**Searching crystals of three elements for a target minimum direct gap**

Among 12 crystals of three elements, we look for a minimum direct gap of 5.0 eV, within 0.2 eV. One candidate at a time, PBE calculations in ABINIT give the minimum direct gap. All structures come from a prior relaxation with PBEsol.

Below, each candidate comes with its known mean atomic mass.

| candidate | structure | mean atomic mass (u) |
|---|---|---|
| Cd5Te4S | R3m | 110.5 |
| Mg2TeS | P3m1 | 52.1 |
| Zn3CdO4 | Cm | 46.6 |
| Ca6HfO8 | Fm-3m | 36.5 |
| LiClO3 | Pnma | 18.1 |
| ZrTiO4 | Cm | 33.8 |
| K3BiO3 | P2_13 | 53.5 |
| RbNbO3 | Amm2 | 45.3 |
| Pb5TeSe4 | C2/m | 147.9 |
| GaAl3N4 | Pm | 25.8 |
| ZnCdSe2 | P3m1 | 83.9 |
| ZrTiO4 | P-4m2 | 33.8 |

Earlier results for crystals of three elements suggest a rule of thumb. If the mean atomic mass is higher, the minimum direct gap is mostly smaller, and this steers the search.

1. The first candidate is GaAl3N4, and its minimum direct gap comes out as 3.6 eV.
2. Too low, so we pick LiClO3, with a lower mean atomic mass of 18.1 u, and get 4.9 eV.

This crystal meets the target of 5.0 eV, so the search ends after two runs.